The question here is at which share of P replaced by Sb the mean nearest-neighbour distance of GaIn4P5 (Imm2) reaches 2.464 Å, to within 0.010 Å. We answer it with PET-OMAD-S calculations in UPET 0.3.1. The available settings are 0, 40, 60, 80 and 100 %. Any answer therefore has to be one of these values.

To start, we try 60 %, which gives 2.563 Å. The value is above the target. With only one point we cannot yet say in which direction to move, so we try 40 % next and get 2.539 Å.

The last step went the right way, but not far enough, so we go further, to 0 %. This gives 2.471 Å. This result meets the target within the tolerance, so we stopped the search at this point.